Calculations with PBEsol in VASP are used to find the thickness of a film with (001) faces at which the band gap of CaO (rock salt) comes to 2.990 eV, within 0.007 eV. The available runs cover 7.2, 9.6, 11.9 and 14.3 Å and nothing in between.

The search opens at 11.9 Å, where the result is 3.045 eV. To see which way the value moves after a first result that is too high, we add a run at 9.6 Å and obtain 2.994 eV. This lies close enough to the target to end the search.